This study identifies, by calculation, the biaxial strain in the (0001) plane required for the mean nearest-neighbour distance of Mg2Zn4Se5S (P3m1) to equal 2.447 Å within 0.001 Å. All runs use LDA as implemented in SIESTA 5.4.2. Runs are available exclusively at -0.8, 0, +0.8 and +1.6 %, and no intermediate settings were examined.

At -0.8 %, the first run returns 2.429 Å. The result to date is too low. It is established that stretching a crystal usually moves its atoms apart, so the search continues with 0 %, for which a value of 2.436 Å is obtained.

A straight line through the last two runs reaches the target at approximately +1.26 %. The nearest available setting, +1.6 %, gives 2.447 Å. This value meets the target within the tolerance, and no further calculations are required.